Searching among crystals of four elements for a given longitudinal speed of sound

This search runs through 14 crystals of four elements to find a longitudinal speed of sound of 7.317 km/s, allowing 0.100 km/s. Calculations with SevenNet-l3i5 in SevenNet 0.13.0 are done for one crystal at a time. Listed below is the mean atomic mass, already available, for each candidate.

| candidate | mean atomic mass (u) |
|---|---|
| ScGaCuO4 (R3m) | 34.60 |
| NiCuPd2Sn4 (C2/m) | 101.24 |
| TaWCN (Pmm2) | 97.70 |
| TaNb2P2C (Cm) | 73.45 |
| Zr3HfTi2N6 (P-3m1) | 52.66 |
| Nb2AlCo7Mo3 (R3m) | 70.24 |
| Cd4TeSeS2 (P3m1) | 90.04 |
| ZrHfGe2O6 (P4/mmm) | 51.10 |
| BaSr2Hf3O9 (P-3m1) | 66.14 |
| LiHf2BiO6 (R3) | 66.89 |
| CaSn2PbO6 (P4/mmm) | 58.07 |
| K4Ag2SbAs (Amm2) | 71.10 |
| Cd4Te2SeS (P3m1) | 101.98 |
| PtSn3Se2S6 (C2) | 75.13 |

The choice is guided by earlier results for crystals of four elements. In these, a higher mean atomic mass mostly accompanies a lower longitudinal speed of sound.

For the first candidate, TaNb2P2C, the calculated longitudinal speed of sound is 6.524 km/s. Since the value is too low, the search moves to a lower mean atomic mass. BaSr2Hf3O9, with 66.14 u, gives 6.153 km/s. The result for BaSr2Hf3O9 moved away from the target, against the rule of thumb. The mean atomic mass is evidently not all that counts. The search continues. To raise the value, a candidate with a lower mean atomic mass is taken: Zr3HfTi2N6, at 52.66 u. The result is 7.365 km/s. The result matches the target of 7.317 km/s within the tolerance. This crystal is the one looked for.